Among 8 crystals of four elements, one with a Fermi velocity of 6.40 ×10⁵ m/s is sought. The tolerance is 0.10 ×10⁵ m/s. Calculations run one by one with SIESTA 5.4.2 and revPBE.

The following table lists each candidate with its mean atomic mass.

| candidate | mean atomic mass (u) |
|---|---|
| TiCrCN (R3m) | 31 |
| AuBiTeSe (R3m) | 153 |
| LaMgAlAu (F-43m) | 97 |
| TiAlCoCu (Pmmm) | 49 |
| MgGeBiP (R3m) | 84 |
| TiAlCoIr (Pmmm) | 82 |
| CuAgIrRu (P3m1) | 116 |
| TaWSiN (Pmm2) | 102 |

For crystals of four elements, the mean atomic mass and the Fermi velocity tend to rise together. A higher mean atomic mass usually means a higher Fermi velocity. The search uses this pattern. For TaWSiN, the first candidate, the Fermi velocity is 4.50 ×10⁵ m/s. This is below the target. The next candidate should have a higher mean atomic mass. The choice is AuBiTeSe (153 u), which gives 6.37 ×10⁵ m/s. With this result the search is complete after two runs. This crystal is the answer.